Finding the strain along [010] under uniaxial stress at which ZnSn5O6 (Pmm2) reaches a set mean nearest-neighbour distance

Aim: find the strain along [010] under uniaxial stress at which the mean nearest-neighbour distance of ZnSn5O6 (Pmm2) reaches 2.149 Å, within 0.001 Å. Calculations with PET-OMat-S+D3(BJ) in UPET answer this. Runs are possible only at -2, -1, 0, +1 and +2 %.

Start at 0 %. The run gives 2.155 Å.

The value so far is too high. Since stretching a crystal usually moves its atoms apart, the next setting is -2 %. It gives 2.145 Å.

From the last two runs, a straight line puts the target at about -1.2 %. At -1 %, the closest setting, the run gives 2.151 Å.

The search ends without a match. The target 2.149 Å lies between the results for -2 % and -1 %. These are neighbouring settings. Both results miss the tolerance. Setting -1 % comes closest, at 2.151 Å. Linear interpolation gives about -1.3 %.